# Setting the biaxial strain in the (001) plane for a given Fermi velocity of InSb (rock salt)

For InSb (rock salt), the biaxial strain in the (001) plane is to be found at which the Fermi velocity comes to 10.12 ×10⁵ m/s, with a tolerance of 0.01 ×10⁵ m/s. The runs are done with PBEsol in VASP. Only the settings 0, +0.5, +1 and +1.5 % can be used for the runs.

The first run is made at 0 %, and 10.19 ×10⁵ m/s is obtained. Too high a value was returned by the first run, made at an extreme setting. This left settings on a single side, of which +0.5 % was taken next. It gave 10.12 ×10⁵ m/s. With this, the target of 10.12 ×10⁵ m/s is met within the tolerance, and the search is ended.